Electronic permittivity of KCl (rock salt) tuned by share of Cl replaced by I

The question was at which share of Cl replaced by I the electronic permittivity of KCl (rock salt) came to 2.40, within 0.03. This was answered by PBEsol calculations in VASP. Settings available for the runs: 0, 25, 50, 75 and 100 %. Nothing in between could be run.

The first run, at 50 %, gave 2.65.

Too high. With only one point the direction was not known, so a second run followed at 25 %, giving 2.51.

Fitting a straight line to the last two runs gave about 5 %. The closest setting on hand, 0 %, was run next and gave 2.39.

This result was close enough to the target of 2.40, within the tolerance, and the search was finished.